Among 11 crystals of three elements, a crystal is sought whose minimum direct gap equals 7.89 eV, within 0.20 eV. Each candidate is calculated in turn with WC in GPAW. The crystal structures were relaxed beforehand with PBEsol. For all candidates, the mean atomic mass is known already, as listed here.

| candidate | structure | mean atomic mass (u) |
|---|---|---|
| CsInTe3 | P2_1/c | 126.1 |
| Si5SnC6 | P3m1 | 27.6 |
| NaMgF3 | Cmcm | 20.9 |
| ScSbO4 | I4_1/amd | 38.5 |
| PbTiO3 | Amm2 | 60.6 |
| Mg2HgS3 | P3m1 | 57.6 |
| CsBrF6 | R-3 | 40.9 |
| SnPbO3 | cubic perovskite | 74.8 |
| Al4GaSb5 | Imm2 | 78.6 |
| Sc3InN4 | Pm-3m | 38.2 |
| BPO4 | I-4 | 17.6 |

For crystals of three elements, earlier results indicate that the minimum direct gap is mostly smaller where the mean atomic mass is higher. This trend guides the choice.

The search starts with NaMgF3, whose minimum direct gap is found to be 6.81 eV. A lower mean atomic mass is needed after this low result, and BPO4, at 17.6 u, is calculated next, giving 8.01 eV. This crystal is therefore the one sought, and the search ends.